The question is which share of Cd replaced by Mg gives CdO (rock salt) a Poisson's ratio of 0.243, to within 0.005. I answered it with CHGNet 0.3.0 calculations in the chgnet package. Runs are only available at 0, 25, 50, 75 and 100 %.

A first run at 75 % gives 0.338. Too high. With one point the direction is unclear, so a second run at 100 % gives 0.244. Close enough to 0.243, so that ends the search after two runs.